For MnCrO4 (P2_1/m), the transverse strain should reach −0.41 %, within 0.08 %. The strain along [001] under uniaxial stress needed is found with PBEsol in VASP. The choice is limited to -1.6, -0.8, +0.8 and +1.6 %, since runs are possible only there.

Starting at −1.6 %, the value is 0.69 %. So far the result is too high, and a crystal that is stretched in one direction usually shrinks across it. The search therefore continues with −0.8 %, giving 0.36 %. By a straight line through the last two points the target lies at about +1.07 %. The run at +0.8 %, nearest to it, gives −0.42 %. The search therefore ends, since the result is within the tolerance.